The question is which of 9 crystals that contain silicon has a maximum zone-centre phonon frequency without LO shift of 356.85 cm⁻¹, within 20.00 cm⁻¹. The maximum zone-centre phonon frequency without LO shift is calculated for one candidate at a time with rev-vdW-DF2 in VASP. For reference, volume per atom is listed below for all candidates, taken from calculations made earlier.

```
candidate	volume per atom (Å³)
SiI4 (P-43m)	43.29
AlSiPS (P3m1)	21.26
TiSiC2 (P-6m2)	11.44
HfPtSi (half-Heusler)	18.67
SiO2 (CdI2 type)	9.54
SiH (P-3m1)	16.15
MgAlSi (P4/nmm)	18.05
SiPbSbP (R3m)	32.05
SiBr3 (C2/m)	33.06
```

Among crystals that contain silicon, a larger volume per atom has mostly been found together with a lower maximum zone-centre phonon frequency without LO shift in earlier results. The choice of the next candidate was guided by this.

AlSiPS is calculated first, and its maximum zone-centre phonon frequency without LO shift comes out as 518.44 cm⁻¹. With the result above the target, SiBr3 is calculated next, as its volume per atom of 33.06 Å³ is larger. This yields 533.31 cm⁻¹. With SiBr3, the result moved away from the target instead of toward it. The volume per atom is evidently not all that counts, and further candidates are tried. With the result above the target, SiI4 is calculated next, as its volume per atom of 43.29 Å³ is larger. This yields 368.50 cm⁻¹. This crystal matches the target of 356.85 cm⁻¹ within the tolerance and is taken as the result of the search.